Calculations with r2SCAN in VASP 6.6.1 were used to find the strain along [001] under uniaxial stress that brings the density of C (diamond) to 3.438 g/cm³ within 0.007 g/cm³. The computed settings are restricted to 0, +1.5, +3 and +4.5 %.

The search starts at 0 %, with a result of 3.527 g/cm³. The result is too high. The side of the next step is fixed by the fact that stretching a crystal usually lowers its density, and the run at +1.5 % gave 3.484 g/cm³. Drawing a straight line through the last two points places the target at about +3.1 %. The run at +3 %, the nearest available setting, gives 3.441 g/cm³. This value lies within the tolerance of the target, and the search stops here.